Here is our question. Which of 15 sheets that contain bismuth has an energy above the bulk of 0.14 J/m², within 0.01 J/m²? We calculate the energy above the bulk for one candidate at a time, using LDA in CP2K.

For each candidate, the mean nearest-neighbour distance has been calculated before. These values are collected below.

| candidate | form | mean nearest-neighbour distance (Å) |
|---|---|---|
| YBiSe2S | 2 layers | 2.7540 |
| GeBi2I2 | single layer | 3.0269 |
| BiSbTe2Se | 3 layers | 2.9684 |
| AlBiS3 | 3 layers | 2.4098 |
| Sn2BiSb3Te8 | single layer | 3.0204 |
| Bi5SbTe9 | single layer | 3.0452 |
| Bi2TeSeS | single layer | 2.9119 |
| Bi2PICl2 | 2 layers | 2.7262 |
| Bi3Se4 | 2 layers | 2.8871 |
| LaBiS2O | single layer | 2.4942 |
| Bi2TeSe2 | 2 layers | 2.9247 |
| BiSbN2F2 | 2 layers | 2.0888 |
| BiI3 | 3 layers | 3.0596 |
| BiSbTeSe2 | 3 layers | 2.8905 |
| MnBiSbTe4 | single layer | 2.9212 |

The mean nearest-neighbour distance is a good guide here. For sheets that contain bismuth, earlier results show that a larger mean nearest-neighbour distance mostly means a lower energy above the bulk. We choose candidates with this in mind.

1. The search starts at Bi3Se4. There the energy above the bulk is 0.30 J/m².
2. The result is above what we want. We turn to Bi5SbTe9, which has a larger mean nearest-neighbour distance of 3.0452 Å. Its calculation gives 0.29 J/m².
3. The value lies above the target. The next candidate should have a larger mean nearest-neighbour distance. BiI3 has 3.0596 Å, and it gives 0.14 J/m².

That is a match. The crystal meets the target of 0.14 J/m², and the search ends after three runs.